This section determines the biaxial strain in the (0001) plane for which SiO2 (P3_221) has a density of 2.754 g/cm³, with a tolerance of 0.007 g/cm³. The calculations were done with LAMMPS at the BKS level. Settings other than -3, -2, -1 and 0 % cannot be run.

The first run, at 0 %, gives 2.617 g/cm³.

So far the value is too low. It is known that stretching a crystal usually lowers its density. The next setting is therefore -2 %, which gives 2.704 g/cm³.

A straight line through the last two points meets the target at about -3.1 %, so the next run is at -3 %, the nearest available setting. It gives 2.752 g/cm³.

The result is within the tolerance, so no further runs are needed. Total: three runs.